The task was to find a crystal with a band gap of 5.47 eV, within 0.20 eV, among 12 crystals that contain oxygen. Calculations used LDA in the unnamed code, one crystal after another. Each candidate came with a known mean atomic mass, shown below.

| candidate | structure | mean atomic mass (u) |
|---|---|---|
| NaCrO2 | R-3m | 26.7 |
| YOF | R-3m | 41.3 |
| WO3 | P4/ncc | 58.0 |
| SiO2 | rutile | 20.0 |
| Cu3O2 | I4/mmm | 44.5 |
| MgAl2O4 | spinel | 20.3 |
| ZnO2 | Pa-3 | 32.5 |
| RbCdCO3F | P-6m2 | 39.6 |
| CaO | CsCl type | 28.0 |
| CaSnO3 | R-3 | 41.4 |
| AlPO4 | P2_1 | 20.3 |
| TiZnO3 | R-3 | 32.2 |

The choice followed earlier results for crystals that contain oxygen. In these, the band gap was mostly smaller where the mean atomic mass was higher.

1. We started with CaO. It gave 2.58 eV.
2. The result was below the target. We chose SiO2, whose mean atomic mass was lower at 20.0 u. It gave 5.81 eV.
3. The result was above the target. We chose MgAl2O4, whose mean atomic mass was higher at 20.3 u. It gave 5.52 eV.

MgAl2O4 met the target with 5.52 eV. We stopped after three runs.